Target: a density of 4.57 g/cm³ for CsPbBr3 (cubic perovskite), within 0.02 g/cm³. The pressure is varied in PET-OMat-S runs with UPET. Calculations can be done at 0, 0.5, 1 and 2 GPa and at no other settings.

First run at 0 GPa: 4.44 g/cm³.

The value so far is too low. Since pressure raises the density, the next run uses 0.5 GPa, which gives 4.56 g/cm³.

This meets the target of 4.57 g/cm³ within tolerance, and no further runs are needed.